# The biaxial strain in the (111) plane that gives Si (diamond) a chosen volume per atom

At which biaxial strain in the (111) plane does the volume per atom of Si (diamond) reach 20.06 Å³? A deviation of 0.06 Å³ is allowed. The runs use PET-OMAD-S in UPET. The settings at which a calculation may be performed are restricted to -2, -1, 0, +1 and +2 %.

The search begins at -1 %. There the value is 19.76 Å³.

So far the result was too low. It is known that stretching a crystal usually gives it more volume. That pointed to 0 % as the next setting. The run gave 20.05 Å³.

This is within the tolerance. The search ends here.